Zr3HfIn6Au6 (I-42m): adjusting biaxial strain in the (001) plane to reach a set density

Task: find the biaxial strain in the (001) plane at which the density of Zr3HfIn6Au6 (I-42m) reaches 11.952 g/cm³, within 0.009 g/cm³. Calculations with PET-OMat-S in UPET 0.3.1 answer this. The available settings are -2.4, -1.6, -0.8 and 0 %, and nothing in between can be run.

Starting at 0 % yields 11.780 g/cm³. So far the result is too low, and stretching a crystal usually lowers its density. That points to −1.6 %, which gives 11.898 g/cm³. Drawing a straight line through the last two results puts the target at about −2.33 %. The run at −2.4 %, the nearest setting, gives 11.956 g/cm³. That is within the tolerance of the target, so the search ends.